### Si4Ge3Sn (Pm): finding the biaxial strain in the (001) plane that gives a chosen strain normal to the plane

At which biaxial strain in the (001) plane does the strain normal to the plane of Si4Ge3Sn (Pm) come to −0.492 %, within 0.100 %? I answered this with PBEsol calculations in VASP 6.6.1. Runs can be done at -2, -1, +1 and +2 % and at no other setting.

My first run was at −1 %. It gave 0.589 %.
At this point the result was too high. It is known that a crystal that is stretched in a plane usually gets thinner across it, and that told me which side to search on. The next setting was +1 %, with a result of −0.488 %.
Since this lies within the tolerance, no further runs were needed. The search took two runs in total.